**Screening crystals with the Heusler structure for a specified Fermi velocity**

To find a crystal with a Fermi velocity of 5.9 ×10⁵ m/s, within 0.2 ×10⁵ m/s, among 12 crystals with the Heusler structure, the candidates are calculated successively with LDA in Quantum ESPRESSO 7.5. Prior to these calculations, all structures were relaxed with PBEsol.

The mean atomic mass of each candidate, already known, is listed in the following table.

| candidate | mean atomic mass (u) |
|---|---|
| CuHgPt2 | 164 |
| MnCu2Sb | 76 |
| MgNi2Sb | 66 |
| HfBe2Co | 64 |
| Mn2CrSi | 47 |
| MnAlCo2 | 50 |
| FeNi2Sb | 74 |
| MgInNi2 | 64 |
| MnNi2Sb | 74 |
| TiNi2Au | 91 |
| Mn2MoSi | 58 |
| MnAlPt2 | 118 |

For crystals with the Heusler structure, earlier results suggest that a higher mean atomic mass usually accompanies a higher Fermi velocity, and the candidates are chosen with this in mind.

1. The first calculation, for FeNi2Sb, gives a Fermi velocity of 2.4 ×10⁵ m/s.
2. Since the value falls short of the target, the next candidate should have a higher mean atomic mass. The choice falls on MnAlPt2 (118 u), which gives 6.0 ×10⁵ m/s.

This identifies the crystal sought, and the search concludes after two runs.